The band gap of crystals of four elements: looking for a match

Among 10 crystals of four elements, the search is for a crystal with a band gap of 3.61 eV, allowing 0.20 eV. Each candidate's band gap is computed in turn with PBE0 in the unnamed code. All structures entered the calculations already relaxed, the relaxation having been done with r2SCAN.

The mean atomic mass is already known for each candidate and is listed in the following table.

| candidate | mean atomic mass (u) |
|---|---|
| GaInCu2Se4 (I-4) | 78.4 |
| YSc2GaN4 (I4/mmm) | 38.1 |
| Sc2TaBiO8 (I-4) | 50.7 |
| Ga5AsP3N (Imm2) | 53.0 |
| NbIn2SbO8 (Cm) | 47.7 |
| AlGaSbP (Pmm2) | 62.4 |
| Ba4Zr3HfO12 (P4/mmm) | 59.7 |
| Li2La2Si3O10 (I4/mmm) | 31.5 |
| Li2In2SeS3 (C2) | 52.3 |
| CaMgSi2O6 (C2/c) | 21.7 |

Among crystals of four elements, previous calculations indicate that a higher mean atomic mass usually goes with a smaller band gap. This trend informs which candidate to examine next. For CaMgSi2O6, the first crystal examined, the result is 7.76 eV. The result exceeds the target, and the search turns to a higher mean atomic mass. The choice is Ga5AsP3N, at 53.0 u, which yields 1.93 eV. A linear estimate from the last two results gives a mean atomic mass of about 44.0 u. NbIn2SbO8 is nearest among those left. Its mean atomic mass is 47.7 u, and it gives 4.37 eV. Linear estimation gives a mean atomic mass of about 49.4 u for the target. Among the candidates left, Sc2TaBiO8 lies nearest at 50.7 u, and its result is 3.79 eV. With this value close to 3.61 eV, the search has found its crystal after four runs.